### Searching crystals that contain molybdenum for a wanted elastic constant C44

Which of 9 crystals that contain molybdenum has an elastic constant C44 of 50 GPa, within 6 GPa? We calculate the elastic constant C44 with PBEsol in the unnamed plane-wave code, one candidate at a time. Earlier calculations provide the formation energy of every candidate, as listed here.

| candidate | structure | formation energy (eV/atom) |
|---|---|---|
| TiMo3 | Pm-3n | 0.00 |
| VMo2N3 | R32 | -0.82 |
| Co2Mo | cubic Laves | 0.00 |
| AlCu2Mo | P4/mmm | -0.02 |
| Ta2ZnMo | Heusler | 0.05 |
| MoC | WC type | -0.23 |
| CuRuMo2 | P4mm | 0.22 |
| TaMoSi | P-62m | -0.58 |
| MoO3 | ReO3 type | -1.89 |

Earlier results for crystals that contain molybdenum show that those with a higher formation energy mostly have a lower elastic constant C44. We use this to guide the choice among the candidates.

The first candidate is VMo2N3, and its elastic constant C44 comes out at 190 GPa. The value lies above the target, so we turn to CuRuMo2, whose formation energy of 0.22 eV/atom is higher. It comes out at 48 GPa. This is the crystal we were looking for.